## A target volume per atom among crystals that contain bismuth

We search 12 crystals that contain bismuth for a volume per atom of 33.917 Å³, within 0.600 Å³, calculating one candidate at a time with optB88-vdW in CP2K.

Each candidate's mean atomic mass is known already. These values are listed below.

\begin{tabular}{lrr}
\hline
candidate & structure & mean atomic mass (u) \\
\hline
Pb2Bi2Te5 & P-3m1 & 163 \\
GeBi2Te4 & I-4m2 & 143 \\
KCaBi & P4/nmm & 96 \\
BiSbTe2Se & R3m & 133 \\
CuBiNF & P3m1 & 76 \\
GeBiSbTe4 & R3m & 131 \\
AuBiCl4 & C2/m & 91 \\
GeBiSbSe4 & R3m & 103 \\
Bi3SbTe4S2 & Cm & 132 \\
GeBiSbS4 & R3m & 76 \\
Bi2TeO2 & R3m & 116 \\
KZnBi & P4/nmm & 104 \\
\hline
\end{tabular}

Among crystals that contain bismuth, a higher mean atomic mass has mostly gone together with a larger volume per atom in earlier results. This trend, which we apply only within crystals that contain bismuth, guides our choice. The search starts with Bi2TeO2, for which the result is 22.610 Å³. The result is too low, so we pick GeBi2Te4, which has a higher mean atomic mass of 143 u. Its calculation gives 35.290 Å³. Drawing a straight line through the last two results, we expect the target near a mean atomic mass of 140 u. The closest remaining candidate is BiSbTe2Se (133 u), which yields 33.653 Å³. This crystal satisfies the target of 33.917 Å³, which ends the search.